The goal is a minimum direct gap of 3.78 eV for ZrTiO4 (Pmn2_1), within 0.03 eV. The setting varied is the biaxial strain in the (010) plane. Calculations use PBEsol in SIESTA. Only the settings -1.6, -0.8, 0, +0.8 and +1.6 % are available for runs.

A first calculation is made at 0 %. It returns 3.34 eV. The target is higher than this result. A second point is needed to find the direction. At -0.8 %, the value is 3.38 eV.

More change in the same direction is needed. The next run uses -1.6 %. It yields 3.76 eV. The target of 3.78 eV is reached within the tolerance. The search stops after three runs.